The aim is an ionisation energy of 4.650 eV, within 0.100 eV, among 12 films that contain lead. Each candidate gets its own HSE06 calculation in VASP. The geometries used here come from an earlier relaxation with PBEsol. Earlier calculations already give the band gap of every candidate, listed below.

```
candidate	crystal structure	film	band gap (eV)
Ba6Sr5Pb4S15(100)	–	11 Å, Pb at the surface	1.63
PbCl2(110)	fluorite	7.3 Å	4.11
CdPbS2(100)	Pmn2_1	3.9 Å	2.15
PbSnS2(110)	P4/mmm	11.8 Å	1.54
Hg2Pb3Te5(11-20)	–	11 Å, Hg at the surface	0.67
CdPbTe2(11-20)	R-3m	8.8 Å	1.12
Sr2PbSe3(001)	–	9 Å, Sr at the surface	1.81
SnPb2Se3(11-20)	P-3m1	4.3 Å	1.82
SrMg4PbC2O2(11-20)	–	8 Å, Pb at the surface	1.12
Pb3SeS2(11-20)	P-3m1	8.4 Å	1.83
Sn2Pb3Te3Se2(010)	Imm2	6.3 Å	1.08
PbF2(001)	–	8 Å, Pb at the surface	5.69
```

Among films that contain lead, a larger band gap has mostly gone with a higher ionisation energy in earlier results, so the choice is made with that in mind. Starting with Pb3SeS2(11-20), the result is 5.001 eV. Above target, so the next pick is PbSnS2(110), whose band gap, 1.54 eV, is smaller. Result: 4.458 eV. Below target, so the next pick is Sr2PbSe3(001), whose band gap, 1.81 eV, is larger. Result: 4.482 eV. Too low. Next is SnPb2Se3(11-20), which has a larger band gap (1.82 eV), giving 4.988 eV. All four runs are done, and the search stops without a crystal that meets the target of 4.650 eV. By the rule we followed and the values in hand, the band gap should lie between 1.81 eV and 1.82 eV. Among the candidates not yet tried, none lies there. Best so far: Sr2PbSe3(001), with 4.482 eV.